Which of the crystals that contain silicon has the wanted density

The aim is to find, among 11 crystals that contain silicon, one with a density of 5.49 g/cm³, within 0.20 g/cm³. Candidates are calculated one by one with MACE-MPA-0 in MACE. Each candidate's mean atomic mass, known beforehand, is given below.

| candidate | structure | mean atomic mass (u) |
|---|---|---|
| Mn2RuSi | F-43m | 59.8 |
| PdPtRu2Si2 | P-6m2 | 93.3 |
| CoPtSi2 | Pmc2_1 | 77.5 |
| Ga4SiGeS2 | I-4 | 55.5 |
| Zr2SiC | Pmmn | 55.6 |
| Co3PtSiGe3 | Pm | 77.2 |
| PdPtIr2Si4 | Pm | 99.8 |
| Co3NiSi2 | Pm | 48.6 |
| HfNbSi2 | Pmmn | 81.9 |
| Si2PbN4 | Cc | 45.6 |
| Ni3Ru5Si2Ge2 | Pm | 73.6 |

Earlier results for crystals that contain silicon show that those with a higher mean atomic mass mostly have a higher density. This guides the choice of candidate. First: Ga4SiGeS2. Result: 4.14 g/cm³. The result falls short of the target, so a crystal with a higher mean atomic mass follows. Mn2RuSi, with 59.8 u, gives 8.20 g/cm³. The last two results, joined by a straight line, reach the target at a mean atomic mass of about 56.9 u. Of those left, Zr2SiC (55.6 u) is closest. It gives 5.77 g/cm³. After three runs, no match has been found. The results and the guiding rule place the mean atomic mass of the wanted crystal between 55.5 u and 55.6 u, but no untried candidate lies in that interval. The nearest value came from Zr2SiC: 5.77 g/cm³.